The aim is to find, among 11 crystals of space group Fm-3m that contain oxygen, one whose lattice parameter a is 8.0582 Å within 0.0100 Å. Candidates are done one at a time, with MACE-MPA-0 in MACE.

For all candidates the mean atomic mass is known in advance.

```
candidate,mean atomic mass (u)
Ba2NbRuO6,56
KLaSn2O6,51
Ba2ZnSeO6,52
K2NbSbO6,39
Ba2TiPbO6,63
SrCd2IrO6,60
Ba2ZnTeO6,56
Ba2NbAlO6,49
Ba2LiReO6,56
Ba2ZnSO6,47
KHf2BiO6,70
```

Earlier results on crystals of space group Fm-3m that contain oxygen give a trend. Where the mean atomic mass is higher, the lattice parameter a is mostly larger. The choice of candidate follows it.

1. The search starts with Ba2ZnTeO6, whose lattice parameter a is 8.2898 Å.
2. The value is too high. So the next pick is Ba2NbAlO6, whose mean atomic mass is lower, at 49 u. It gives 8.0523 Å.

Its value meets the target of 8.0582 Å. This is the crystal that was looked for.